Among 12 crystals of three elements, we look for one with a maximum zone-centre phonon frequency without LO shift of 174.0 cm⁻¹, to within 30.0 cm⁻¹. Candidates are calculated one after another with GFN1-xTB in tblite. For all candidates, the mean atomic mass is known in advance:

```
candidate        mean atomic mass (u)
B3SbN4 (Pmm2)                      26
CuAgCl2 (P3m1)                     61
Ag2ICl (R-3m)                      95
WSeS (P-3m1)                       98
AlInP2 (P3m1)                      51
TaSi5C6 (Pm)                       33
Al3Ga2As5 (R3m)                    60
ZrSi3C4 (P3m1)                     28
AlGa2P3 (I-4m2)                    43
Al2GaP3 (Imm2)                     36
Si5Ge3C4 (P3m1)                    34
Si6GeSn (P-42m)                    45
```

Among crystals of three elements, a higher mean atomic mass mostly goes with a lower maximum zone-centre phonon frequency without LO shift, as earlier results show. The search uses this to pick candidates.

1. For the first candidate, AlGa2P3, the result is 385.1 cm⁻¹.
2. This is too high, so the next candidate has a higher mean atomic mass: Al3Ga2As5, at 60 u. It gives 359.1 cm⁻¹.
3. The result is too high. With a higher mean atomic mass of 61 u, CuAgCl2 is next and gives 261.1 cm⁻¹.
4. Too high, so we move to a higher mean atomic mass. For Ag2ICl, with 95 u, the result is 162.5 cm⁻¹.

Its value matches the target of 174.0 cm⁻¹ within the tolerance, so this is the crystal we were looking for.